The task was to find, by calculation with GFN1-xTB in tblite 0.8.0, the biaxial strain in the (111) plane at which Ir (fcc) has a density of 20.54 g/cm³ within 0.03 g/cm³. Keep in mind that we can run it at -0.75, 0, +0.75 and +1.5 %, and at no other setting.

The first setting tried was +0.75 %, and it gave 20.73 g/cm³. Up to now the value is too high. It is known that stretching a crystal usually lowers its density. Following that, the search moves on to +1.5 %, where the result is 20.54 g/cm³. That meets the target within the tolerance, so there was no need to go further. In all, the search used two runs.